This search asks at which pressure the minimum direct gap of KBr (CsCl type) reaches 4.59 eV, within 0.03 eV. PBEsol calculations in ABINIT answer it. Runs exist only at the following settings: 0, 2, 4 and 8 GPa.

A first run at 0 GPa returns 4.26 eV. The search opens at the extreme setting, and the result falls short of the target. Settings on one side are all that is left, and the next run, at 2 GPa, yields 4.60 eV. The result is close enough to the target, and no further run is needed.